Aim of these runs: find the strain along the line at right angles to a shortest lattice vector under uniaxial stress at which the electron affinity of Sb2TeSe2 (single layer) comes to 4.820 eV within 0.008 eV. Method: r2SCAN, program: VASP. Runs are possible at 0, +0.75, +1.5 and +2.25 % only, so I have to work with those points.

At 0 % the first run gives 4.659 eV. My first run was at one end of the range of settings, and its value came out too low. That leaves only settings on one side, so I ran +1.5 % next. It gives 4.753 eV. A straight line through the last two runs reaches the target at about +2.57 %. The nearest available setting is +2.25 %, which gives 4.816 eV. This is close enough to 4.820 eV, and the search ends.